A wanted volume per atom for PdRuGe2 (Pmn2_1) by adjusting the biaxial strain in the (100) plane

Sought: the biaxial strain in the (100) plane that brings the volume per atom of PdRuGe2 (Pmn2_1) to 15.602 Å³, within 0.020 Å³. Each run uses PBE in Quantum ESPRESSO. The available settings are -1.5, -0.75, 0, +0.75 and +1.5 %. No other setting can be run.

The search begins at 0 %, with a result of 15.646 Å³. It is known that stretching a crystal usually gives it more volume. Because the current value is too high, the next run used −0.75 % and obtained 15.545 Å³. No setting reaches the target. The neighbouring settings −0.75 % and 0 % bracket 15.602 Å³, but neither result is within the tolerance. The closer one is 0 %, at 15.646 Å³, and a straight line between the two results would reach the target at about −0.33 %.